Finding a crystal with a chosen formation energy among crystals that contain cobalt

Which of 10 crystals that contain cobalt has a formation energy of −0.277 eV/atom, within 0.020 eV/atom? To find out, I calculated the formation energy for one candidate at a time. I used PBE in GPAW.

The mean atomic mass does not need to be calculated. The table lists it for every candidate.

| candidate | structure | mean atomic mass (u) |
|---|---|---|
| Cr2CoO4 | spinel | 32.42 |
| CoNiPd2Ge4 | Pm | 77.62 |
| Ti2Al3Co3 | P-4m2 | 44.18 |
| TiCo4W | P-6m2 | 77.91 |
| Co2SiGe | P2_1/m | 54.65 |
| TiAl2Co2W | Pm | 67.26 |
| Ti2CoCu | P4/mmm | 54.55 |
| TiCoNiSi6 | P3m1 | 37.11 |
| CoCuRePb | F-43m | 128.97 |
| VMnCoS4 | Imma | 41.86 |

Among crystals that contain cobalt, a higher mean atomic mass mostly goes with a higher formation energy. This is known from earlier results. It helps us choose the next candidate.

1. The search begins with VMnCoS4. Its formation energy is −0.549 eV/atom.
2. The last result is below the target. So I looked for a higher mean atomic mass. Co2SiGe has a mean atomic mass of 54.65 u and gives −0.349 eV/atom.
3. The result falls short of the target. The next crystal needs a higher mean atomic mass. TiAl2Co2W fits this with 67.26 u. Its result is −0.284 eV/atom.

The result lies within the tolerance. This crystal is the answer, found after three runs.